### Strain along [100] under uniaxial stress as a control on the density of Co3NiSi8 (Pmmm)

The target is a density of 4.854 g/cm³ for Co3NiSi8 (Pmmm), within 0.008 g/cm³. We calculate with PBE in VASP to locate the strain along [100] under uniaxial stress that gives it. Runs are available at 0, +1.5, +3 and +4.5 % and at no other setting.

At 0 %, the first calculation yields 4.939 g/cm³.

With the value too high, the study turns to the side that the physics favours, because stretching a crystal usually lowers its density. It runs +3 % and obtains 4.877 g/cm³.

Drawing a straight line through the last two results places the target near +4.1 %. We take +4.5 %, the nearest setting we can use, and obtain 4.839 g/cm³.

Between +3 % and +4.5 %, two adjacent settings, the result passes through 4.854 g/cm³. Neither setting comes within the tolerance, and the search ends here. +4.5 % lies closest with 4.839 g/cm³. A straight line through both results meets the target at about +3.9 %.

The next table gives each run from the description above in its original order.

| strain (%) | density (g/cm³) |
|---|---|
| 0 | 4.939 |
| 3 | 4.877 |
| 4.5 | 4.839 |